This section searches 12 crystals of four elements for a crystal with a formation energy of -2.86 eV/atom, to within 0.10 eV/atom. Each candidate in turn is calculated in MACE with MACE-MPA-0.

The table that follows lists the mean nearest-neighbour distance of each candidate, taken from earlier calculations.

```
candidate           mean nearest-neighbour distance (Å)
MgZnCu2O4 (Pmmm)                                   2.12
ZnCdHgTe3 (Imm2)                                   2.79
Hf2Nb3VN6 (P3m1)                                   2.18
BaSrNb2O6 (Fm-3m)                                  2.23
CaLa2SnO6 (R-3)                                    2.17
LuScAl2O6 (P3m1)                                   1.91
GaIn4AsP4 (Imm2)                                   2.55
La2YTi3O9 (P-3m1)                                  2.11
GaIn5As3N3 (P3m1)                                  2.53
HfSi2GeO8 (Pmmm)                                   1.85
GaIn2B2Sb5 (Imm2)                                  2.47
CoWSi2Ge2 (P4/mmm)                                 2.52
```

Earlier results for crystals of four elements show that those with a larger mean nearest-neighbour distance mostly have a higher formation energy. This trend guides the choice of candidates.

We begin with ZnCdHgTe3, which gives -0.38 eV/atom. Above the target as it is, this result calls for a crystal with a smaller mean nearest-neighbour distance. The choice falls on BaSrNb2O6, with 2.23 Å, which gives -2.91 eV/atom. The crystal sought is therefore this one, found within the tolerance of the target after two runs.